At which biaxial strain in its plane does the minimum direct gap of MoO3 (single layer) come to 2.24 eV, within 0.02 eV? This is determined with PBE+SOC in SIESTA. Structural relaxation was carried out beforehand with PBEsol. Runs exist for -1.5, -0.75, 0, +0.75 and +1.5 % and for no other setting.

At 0 %, the first run yields 2.49 eV. Too high, but with one run the direction is unknown. A second run at -1.5 % gives 2.24 eV. At -1.5 %, the result of 2.24 eV meets the target. The search took two runs.